# Searching crystals of three elements for a target median optical transition energy

Question: which of 12 crystals of three elements has a median optical transition energy of 5.41 eV, within 0.20 eV? The median optical transition energy is calculated one candidate at a time with PBEsol in VASP 6.6.1. From earlier calculations, the band gap of each candidate is known:

```
candidate                  band gap (eV)
CaAg2S2 (P-3m1)                      0.8
ZnSiN2 (Pna2_1)                      3.4
AlCuSe2 (P6_3/mmc)                   0.9
LaLuO3 (Pnma)                        4.2
Cu2SiSe3 (Cc)                        0.3
Mn3WO6 (R-3)                         0.3
TiNiO3 (R-3)                         0.8
SrTiO3 (cubic perovskite)            1.8
Mg2ZnAs2 (P3m1)                      0.5
YCuS2 (P-4m2)                        1.2
Ta2ZnO6 (P4_2/mnm)                   2.8
VAuO3 (R-3)                          0.4
```

Earlier results for crystals of three elements show that those with a larger band gap mostly have a higher median optical transition energy. This guides the choice of the next candidate.

1. Run 1, Ta2ZnO6: 6.25 eV.
2. The result is too high. Moving to a smaller band gap, SrTiO3 at 1.8 eV gives 5.47 eV.

That is within the tolerance around the target of 5.41 eV, so this crystal is the answer. The search took two runs.